### A target Debye temperature among crystals that contain hafnium

The runs below search 12 crystals that contain hafnium for one with a Debye temperature of 408.38 K, within 10.00 K. Candidates are taken in turn, and each is calculated with PET-MAD-S 1.6 in UPET.

The table below shows the mean nearest-neighbour distance of every candidate, as known from earlier calculations.

```
candidate            mean nearest-neighbour distance (Å)
HfTiSe4 (Imma)                                      2.59
HfVB2 (Pmc2_1)                                      2.08
ZrHf3N4 (Cmmm)                                      2.26
HfVRe (Imma)                                        2.74
HfZn3AlGa2 (C2/c)                                   2.76
BaHfBiAs (R3m)                                      2.96
HfNF (P-1)                                          2.06
Hf2Ti3Mo3N8 (Pm)                                    2.11
Hf6AlSiC4 (P-6m2)                                   2.36
HfWMoC2 (R3m)                                       2.16
HfTa4C5 (C2/m)                                      2.23
Ca3Hf3Si2C2 (P-4m2)                                 2.44
```

In earlier results for crystals that contain hafnium, a lower Debye temperature mostly appears together with a larger mean nearest-neighbour distance, and the search used this relation to decide which candidates to calculate.

Calculating Hf6AlSiC4 first yields a Debye temperature of 433.53 K. The result is too high. A crystal with a larger mean nearest-neighbour distance is chosen next, namely Ca3Hf3Si2C2, with 2.44 Å, and the calculation gives 403.14 K. The target is met by Ca3Hf3Si2C2, with 403.14 K. This took two runs in all.